We calculate the change in volume per atom of ZrHfSiO6 (P2) with PBEsol in SIESTA at several values of the pressure until it equals -1.20 % within 0.09 %. The search is restricted to the settings 0.5, 1, 1.5 and 2 GPa.

At 1.5 GPa: -1.81 %.

This is too low. To find the direction, a second run at 2 GPa gives -2.40 %.

A straight line through the last two runs reaches the target near 0.98 GPa. The nearest available setting, 1 GPa, gives -1.21 %.

This matches -1.20 % within the tolerance. The search ends after three runs.